GeO2 (rutile): setting the isotopically pure lattice thermal conductivity at 300 K by pressure

The aim is to find the pressure at which the isotopically pure lattice thermal conductivity at 300 K of GeO2 (rutile) reaches 55.95 W/(m K), to within 0.90 W/(m K). Calculations with PET-OMAD-S+D3(BJ) in UPET 0.3.1 are used for this. Only the following settings can be calculated: 0, 2, 4 and 8 GPa.

The search starts at 2 GPa, which gives 50.83 W/(m K).

The result falls short of the target. To find the direction, a second run is made at 8 GPa, which gives 57.82 W/(m K).

Since the results at 2 GPa and 8 GPa bracket the target, 4 GPa is tried next and gives 53.50 W/(m K).

The search ends without a match. The target of 55.95 W/(m K) falls between the results for neighbouring settings 4 GPa and 8 GPa, yet both miss the tolerance. 8 GPa comes closest, with 57.82 W/(m K), and linear interpolation puts the target near 6.3 GPa.